**Finding the biaxial strain in the (001) plane that gives MgZn2O3 (Cmc2_1) the wanted volume per atom**

The task is to find out at which biaxial strain in the (001) plane the volume per atom of MgZn2O3 (Cmc2_1) equals 11.642 Å³, within 0.020 Å³, using calculations with rigid-ion Morse in LAMMPS. Only the settings -3, -1.5, 0 and +1.5 % can be used for the runs, so we have to pick from this list.

We start at 0 % and get 11.772 Å³.

The value so far is too high. Since stretching a crystal usually gives it more volume, the next run uses -3 %, and it gives 11.492 Å³.

If we draw a straight line through the last two results, it hits the target at about -1.4 %. We run the nearest available setting, -1.5 %, and get 11.650 Å³.

This falls within the tolerance, so the search is finished.